The aim is to find which of 15 crystals of three elements has a formation energy of −2.943 eV/atom, within 0.100 eV/atom. The formation energy is calculated with SevenNet-0 in SevenNet, one candidate at a time.

Each candidate's mean atomic mass is known beforehand and appears in the following table.

| candidate | structure | mean atomic mass (u) |
|---|---|---|
| Zn4CdS5 | R3m | 53 |
| MgZrO3 | P4mm | 33 |
| ZrTiO4 | Pmma | 34 |
| MgTiO3 | R-3 | 24 |
| KAgO | I4/mmm | 54 |
| Ta3WMo2 | Amm2 | 153 |
| Al5Sb2As3 | Imm2 | 60 |
| ScInO3 | cubic perovskite | 42 |
| Pb2P2O7 | Fd-3m | 53 |
| Hf3GeO8 | Cmmm | 61 |
| TaSi4Ge5 | I-4m2 | 66 |
| Rb2RuF6 | P-3m1 | 43 |
| KInRh | half-Heusler | 86 |
| HfTaN2 | P3m1 | 97 |
| Gd3SnC | Pm-3m | 120 |

For crystals of three elements, earlier results show a general trend: where the mean atomic mass is higher, the formation energy is mostly higher. This trend guides the choice.

For the first candidate, HfTaN2, the calculated formation energy is −1.129 eV/atom. Because the last result is too high, the search moves to a crystal with a lower mean atomic mass, namely Rb2RuF6 (43 u). The result is −2.316 eV/atom. The result lies above the target, so the search turns to MgTiO3, whose mean atomic mass of 24 u is lower. Its calculated value is −2.999 eV/atom. This crystal meets the target of −2.943 eV/atom within the tolerance, and the search ends after three runs.